The question is which of 12 crystals that contain mercury has a Young's modulus of 51 GPa, to within 1 GPa. To answer it, we calculate the Young's modulus candidate by candidate, using SevenNet-l3i5 in SevenNet 0.13.0.

Each candidate's mean nearest-neighbour distance is known from earlier calculations, as shown in this table:

| candidate | mean nearest-neighbour distance (Å) |
|---|---|
| Mg2Hg3Se5 (Imm2) | 2.6446 |
| GaHgSbSe (R3m) | 2.5980 |
| ZnCd2HgTe4 (P3m1) | 2.8047 |
| MgZnHg3Te5 (Cm) | 2.7836 |
| BeHg2Te2Se (I-4m2) | 2.6127 |
| Cs2HgPBr6 (P4/mmm) | 2.9334 |
| Hg3SeS2 (P3m1) | 2.6204 |
| GaCuHg2S4 (Ama2) | 2.3858 |
| ZnHg5Te3Se3 (Cm) | 2.7089 |
| Hg3TeSe2 (Imm2) | 2.7439 |
| Zn2CdHg3Se6 (P3m1) | 2.6020 |
| ZnHgS2 (Cm) | 2.4383 |

Here is a helpful pattern from earlier results: among crystals that contain mercury, the Young's modulus mostly falls as the mean nearest-neighbour distance rises. So we let the mean nearest-neighbour distance guide our choice.

1. We begin with Cs2HgPBr6, and the result is 29 GPa.
2. The value is below the target. We move to a smaller mean nearest-neighbour distance and pick ZnHgS2, with 2.4383 Å, which gives 51 GPa.

That is the crystal we wanted. The search ends here.